## Finding the biaxial strain in the plane normal to [001] that gives BN (wurtzite) a chosen width of the top valence band

Using the unnamed code with PBEsol, runs at several values of the biaxial strain in the plane normal to [001] are made until the width of the top valence band of BN (wurtzite) is within 0.01 eV of 5.62 eV. Runs are available only at the following settings: -3, -2.4, -1.8, -1.2, -0.6 and 0 %.

The search starts at 0 %, which gives 5.49 eV. Since the first value, taken at one end of the available settings, was too low, the remaining candidates all lie on a single side. Next comes -1.8 %, and it gives 5.66 eV. A straight line through the last two runs reaches the target at about -1.38 %. The nearest available setting is -1.2 %, which gives 5.60 eV. Between -1.8 % and -1.2 % there is no available setting, and neither of them comes within the tolerance of the target. The target, 5.62 eV, still lies between their two results. The closer of the pair is -1.2 %, at 5.60 eV, and a straight-line estimate places the target at about -1.40 %.